Using PET-OMAD-S+D3(BJ) in UPET, we calculate the longitudinal speed of sound of 11 crystals of three elements one after the other until one reaches 4.00 km/s within 0.20 km/s. Previous calculations provide the mean nearest-neighbour distance of all candidates, and the following table summarizes them.

| candidate | mean nearest-neighbour distance (Å) |
|---|---|
| Ga2InSb3 (P3m1) | 2.64 |
| ScInN2 (P4/mmm) | 2.26 |
| Ga4InSb5 (I-4m2) | 2.64 |
| Mg3TeSe2 (P6_3mc) | 2.57 |
| Si2GeS6 (C2) | 2.14 |
| LaOF (half-Heusler) | 2.49 |
| AlIn3As4 (Pmm2) | 2.52 |
| AlIn4As5 (R3m) | 2.55 |
| ZnIn2Se4 (Aem2) | 2.50 |
| Cd3Te2S (P3m1) | 2.64 |
| HfSi7C8 (Pm) | 1.88 |

The choice of the next candidate follows a trend seen in earlier results for crystals of three elements: a larger mean nearest-neighbour distance mostly comes with a lower longitudinal speed of sound. The first candidate is ScInN2, and its longitudinal speed of sound comes out as 7.42 km/s. Since the result exceeds the target, the next candidate has a larger mean nearest-neighbour distance. We take Ga4InSb5 (2.64 Å) and find 3.79 km/s. Too low a value calls for a smaller mean nearest-neighbour distance. With 2.57 Å, Mg3TeSe2 fits, and its calculation yields 4.07 km/s. Here the result agrees with the target of 4.00 km/s, which identifies this crystal as the one sought.